Which of 9 crystals of space group Pbcm has a density of 3.2 g/cm³, to within 0.3 g/cm³? To answer this, the density is calculated candidate by candidate with r2SCAN, using VASP 6.6.1. The following table lists the mean atomic mass of each candidate, which is already known.

| candidate | mean atomic mass (u) |
|---|---|
| KSeCN | 36.0 |
| FeGePb | 111.9 |
| BiOF | 81.3 |
| KCSN | 24.3 |
| AlAg | 67.4 |
| CsCSN | 47.7 |
| RbAsO2 | 48.1 |
| KTeCN | 48.2 |
| CsAsO2 | 60.0 |

In earlier results for crystals of space group Pbcm, those with a higher mean atomic mass have mostly shown a higher density too, and the selection of candidates relies on this.

The first candidate is RbAsO2, for which the density comes out as 4.0 g/cm³.

The result is above the target, so we continue with KSeCN, a candidate with a lower mean atomic mass (36.0 u), and obtain 2.6 g/cm³.

From the last two results on a straight line, the target lies at about 41.2 u in mean atomic mass. The run on CsCSN (47.7 u) gives 2.9 g/cm³.

That agrees with the target of 3.2 g/cm³ closely enough, so this is the crystal in question, and the search stops.